Which of 11 crystals of space group I2_12_12_1 has an effective electron mass of 0.168 mₑ, within 0.020 mₑ? The effective electron mass is calculated for one candidate at a time with PBEsol in GPAW 26.7.0. Earlier calculations give the band gap for every candidate, as the following table shows.

| candidate | band gap (eV) |
|---|---|
| GaAgSeS | 0.56 |
| LiGaSeS | 2.48 |
| GeSeS | 1.56 |
| GaCuSeS | 0.41 |
| AlAgSeS | 1.45 |
| ZnSnAsP | 0.32 |
| ZrHfSiN4 | 1.34 |
| NaInTeS | 1.55 |
| MgSiAsP | 1.09 |
| Zn2HgS3 | 0.32 |
| BeGeAsP | 0.60 |

Among crystals of space group I2_12_12_1, a larger band gap has mostly gone together with a larger effective electron mass in earlier results. The search uses this as a guide. Starting with NaInTeS, the calculated effective electron mass is 0.203 mₑ. The value is too high. We move to a smaller band gap and take AlAgSeS (1.45 eV), which gives 0.167 mₑ. The deviation is within the tolerance. The crystal sought has therefore been found after two runs.